Calculations with HSE06, performed in VASP 6.6.1, are used to locate the thickness of a film with (11-20) faces at which ZnGeN2 (R3m) has an ionisation energy of 6.35 eV, within 0.02 eV. All structures entered the calculations already relaxed, the relaxation having been done with PBE. Within this study, a crystal can be computed at 4.8, 6.4, 8.1 and 9.7 Å only.

Starting at 8.1 Å gives a value of 6.17 eV. Too low, then, though one run cannot tell which way to adjust. A second run at 6.4 Å produces 6.36 eV. With this result inside the tolerance, the search is complete after two runs.